## Matching a desired band gap across crystals that contain lead

The question here is which of 13 crystals that contain lead has a band gap of 0.57 eV, within 0.09 eV, with the band gap calculated for one candidate at a time at the rev-vdW-DF2 level in Quantum ESPRESSO.

The volume per atom of each candidate is known from earlier calculations and is listed in the following table.

```
candidate    structure  volume per atom (Å³)
CdPbBr4           P2/m                 32.36
Ge3Sn2Pb4C3       P3m1                 23.75
GePb5O8            P-1                 16.41
MgPb3O4           I4mm                 19.62
HgPbS2            P3m1                 30.53
PbI2              R-3m                 43.02
BePbS2            P3m1                 21.49
SnPbCO            P3m1                 19.24
Si5SnPbC5         P3m1                 13.69
GePb4C3            R3m                 21.99
SiPbC2            Pmm2                 15.66
ZnPbNCl           P3m1                 22.74
Si4Ge2PbC3         R3m                 15.25
```

Earlier results for crystals that contain lead show that those with a larger volume per atom mostly have a larger band gap, and this trend guided the choice of candidates.

The first candidate is PbI2, whose band gap comes out as 2.20 eV.

Too high a result leads next to HgPbS2, whose volume per atom of 30.53 Å³ is smaller, and the calculation gives 0.57 eV.

As this result meets the target within the tolerance, this crystal is the one being looked for, and the search was complete after two runs.